Among 13 crystals that contain selenium, we look for a Young's modulus of 87.9 GPa, within 2.0 GPa. Calculations with LDA in CP2K handle one candidate at a time. The following table shows the volume per atom of each candidate. These values come from earlier calculations.

```
candidate     structure  volume per atom (Å³)
ZrSe2         CdI2 type                  23.7
Ge2TeSe          P4/mmm                  23.3
Ge2Sb2Se5         P-3m1                  23.6
Zn2TeSe           P-4m2                  24.5
CdSnTeSe           P4mm                  26.3
As4Te4SeS          P2/m                  25.0
Cd4TeSe3           Pmm2                  28.9
HgSe           wurtzite                  28.2
Pb3SeS2          I4/mmm                  25.3
Mo2Te3Se          P-3m1                  23.4
Mg2Cd2Te2SeS       Pmm2                  28.9
Cd2HgSeS2          P3m1                  25.5
Bi2TeSeS            R3m                  28.0
```

Earlier results for crystals that contain selenium show a pattern. Those with a larger volume per atom mostly have a lower Young's modulus. That helps steer the search.

Starting with HgSe, we get 40.2 GPa.

The result is too low. The next pick is ZrSe2, with a smaller volume per atom of 23.7 Å³. It returns 63.7 GPa.

The result falls short. We turn to a crystal with a smaller volume per atom: Ge2TeSe, at 23.3 Å³. Its result is 118.7 GPa.

That is too high, so the next candidate should have a larger volume per atom. The choice is Ge2Sb2Se5, whose volume per atom is 23.6 Å³. It gives 87.4 GPa.

It lies within the tolerance, so this is the crystal that was sought. The search took four runs.